### Selection from crystals that contain silicon by effective hole mass

Which of 15 crystals that contain silicon has an effective hole mass of 0.46 mₑ within 0.10 mₑ? To answer this, the effective hole mass was calculated candidate by candidate using r2SCAN in VASP.

Earlier calculations give the following values of the minimum direct gap for the candidates.

```
candidate              minimum direct gap (eV)
Si3Ge3N8 (Pm)                              3.9
Mg4SiGeO8 (P3m1)                           4.7
HfSi3O8 (P2/m)                             2.4
SiP2O7 (P6_3/m)                            7.0
Si9Ge (R3m)                                1.7
Si14GeSn (P-42m)                           0.5
Si13Sn (R3)                                1.6
Si2CO6 (C2)                                7.3
Si7GeC8 (F-43m)                            1.8
Si5SnC6 (C2)                               1.8
Si5Ge6Sn (Pm)                              0.5
Si4Se7S (C2)                               2.9
MgSiSbAs (I2_12_12_1)                      1.0
Cd4Si3GeN8 (P1)                            2.3
Ca2SiO4 (Pnma)                             4.9
```

Within crystals that contain silicon, earlier results link a larger minimum direct gap to a larger effective hole mass in most cases. The candidates were chosen on this basis.

For Mg4SiGeO8, the first candidate, the calculated effective hole mass is 3.83 mₑ. To lower the result, a candidate with a smaller minimum direct gap was selected: Si5Ge6Sn, with 0.5 eV. It gives 0.14 mₑ. A straight line through the last two results puts the target at a minimum direct gap of about 0.9 eV. Of the remaining candidates, MgSiSbAs (1.0 eV) comes nearest and gives 0.21 mₑ. Connecting the last two results by a straight line gives a minimum direct gap of about 2.8 eV for the target. The next candidate, Si4Se7S (2.9 eV), gives 1.05 mₑ. The linear estimate from the last two results is a minimum direct gap of about 1.6 eV. The closest remaining candidate is Si13Sn, with 1.6 eV, and it yields 0.22 mₑ. Since the value falls short of the target, Si7GeC8 was taken next because of its larger minimum direct gap of 1.8 eV. The result is 0.48 mₑ. This crystal meets the criterion, and the search stops here.